The question is which of 8 crystals that contain oxygen has a transverse speed of sound of 3.578 km/s, within 0.050 km/s. The transverse speed of sound is calculated with SevenNet-0 in SevenNet, for one candidate at a time.

Below, the volume per atom of each candidate is given. All values stem from earlier calculations.

\begin{tabular}{lrr}
\hline
candidate & structure & volume per atom (Å³) \\
\hline
Al5In3O12 & P1 & 9.8 \\
Mg4Zn3NiO8 & P3m1 & 12.2 \\
Ba2Nb3PbO9 & P4/mmm & 14.2 \\
CaSb2O6 & Fm-3m & 13.6 \\
Sc2CdO4 & spinel & 13.4 \\
Al2Tl2SO3 & R-3m & 20.0 \\
K2ZnS2O6 & R-3m & 14.2 \\
La2ScFeO6 & P-6m2 & 15.0 \\
\hline
\end{tabular}

The choice is guided by earlier results. For crystals that contain oxygen, those with a larger volume per atom mostly show a lower transverse speed of sound.

The first candidate is Al2Tl2SO3. Its transverse speed of sound comes out as 2.030 km/s.

This is too low. So the next candidate should have a smaller volume per atom. It is K2ZnS2O6, with a volume per atom of 14.2 Å³. It gives 2.680 km/s.

Since this is too low, Al5In3O12 is chosen next. Its volume per atom, 9.8 Å³, is smaller. It gives 3.921 km/s.

A straight line through the last two results puts the target at a volume per atom of about 11.0 Å³. Of the candidates left, Mg4Zn3NiO8 comes nearest, at 12.2 Å³. It gives 3.071 km/s.

The wanted volume per atom lies between 9.8 Å³ and 12.2 Å³, judging by the results and the rule that guided the search. No untried candidate falls in this range. The search therefore ends here, after four runs. The closest value was 3.921 km/s, for Al5In3O12.